At which biaxial strain in the (10-10) plane does the volume per atom of Co2NiRuSi8 (R3m) reach 13.337 Å³, within 0.020 Å³? This is answered by calculations with PET-OMat-S in UPET 0.3.1. We can perform runs at -2, -1, 0, +1 and +2 %, but at no other settings.

A first calculation at 0 % returns 13.530 Å³. Because stretching a crystal usually gives it more volume, a result that is too high tells us which side to search next. The protocol takes -2 % and obtains 13.338 Å³. The result lies close enough to the target of 13.337 Å³, and the search stops after two runs.